Control of electron affinity in SrN6 (Fddd) by thickness of a film with (010) faces

The aim is to find the thickness of a film with (010) faces at which SrN6 (Fddd) has an electron affinity of 1.875 eV, within 0.020 eV. The electron affinity is calculated with TPSS in VASP 6.6.1. The crystal structures were relaxed beforehand with HSE06. The available settings are limited to 5.7, 8.6, 11.5 and 14.4 Å.

The first run, at 8.6 Å, gives 1.817 eV.

This lies below the target, and the direction is not yet known. The second run, at 14.4 Å, gives 1.930 eV.

With the target bracketed by the runs at 8.6 Å and 14.4 Å, the next setting is 11.5 Å, which gives 1.885 eV.

This meets the target of 1.875 eV within the tolerance, and no further runs are needed.